## Biaxial strain in the (0001) plane as a control on the mean nearest-neighbour distance of Zn2SeS (P3m1)

This section traces a search for the biaxial strain in the (0001) plane at which the mean nearest-neighbour distance of Zn2SeS (P3m1) equals 2.360 Å, within 0.002 Å, based on Stillinger-Weber calculations performed in LAMMPS 22 Jul 2025. Calculations are available only at the following settings: -3.6, -2.4, -1.2 and 0 %.

Starting at 0 %, the result is 2.383 Å. The current value is too high, and the physics offers a clear guide here: stretching a crystal usually moves its atoms apart. Following this, the search turns to −1.2 %, where the value is 2.375 Å. Fitting a straight line to the last two results gives an estimate of about −3.5 %. The nearest available choice is −3.6 %, where the calculation returns 2.357 Å. With the target between the values at −3.6 % and −1.2 %, a run at the intermediate setting −2.4 % follows. It yields 2.366 Å. Between the adjacent settings −3.6 % and −2.4 %, the results enclose the target of 2.360 Å, but each lies outside the tolerance, so no setting qualifies. The closest result, 2.357 Å, comes from −3.6 %. A linear estimate puts the crossing at about −3.2 %.